The task: find the strain along [0001] under uniaxial stress at which ZnBeTeSe (R3m) has a mean nearest-neighbour distance of 2.3402 Å, give or take 0.0010 Å. Each trial is a PBEsol calculation run in GPAW. For this exercise, a calculation can be done at 0, +1, +2 and +3 %, but not in between or beyond these values.

We start at +1 %. The result is 2.3333 Å. With the result too low, we use a piece of physics: stretching a crystal usually moves its atoms apart. That puts the next setting at +3 %, and the calculation gives 2.3474 Å. A straight line through the last two runs reaches the target at about +2.0 %. The nearest available setting is +2 %, and it gives 2.3401 Å. That is close enough to the target of 2.3402 Å, and we can stop.

The runs described above are summarised below, from first to last.

| strain (%) | mean nearest-neighbour distance (Å) |
|---|---|
| 1 | 2.3333 |
| 3 | 2.3474 |
| 2 | 2.3401 |